This search covers 12 crystals with the rock-salt structure. The aim is a volume per atom of 13.3 Å³, within 0.5 Å³, calculated with OFR2 in VASP 6.6.1, one crystal after another. We already have the mean atomic mass of each candidate, listed here:

| candidate | mean atomic mass (u) |
|---|---|
| TaN | 97.5 |
| AlSb | 74.4 |
| ScN | 29.5 |
| GaAs | 72.3 |
| CaO | 28.0 |
| HgS | 116.3 |
| InAs | 94.9 |
| HgSe | 139.8 |
| GaP | 50.3 |
| MgSe | 51.6 |
| InSb | 118.3 |
| GaN | 41.9 |

Within crystals with the rock-salt structure, earlier results show that a higher mean atomic mass mostly means a larger volume per atom. The search relies on this rule for these crystals only.

Starting candidate InSb. Result: 27.4 Å³. Too high. We pick CaO with a lower mean atomic mass of 28.0 u and obtain 13.6 Å³. This crystal fits 13.3 Å³, so the search closes after two runs.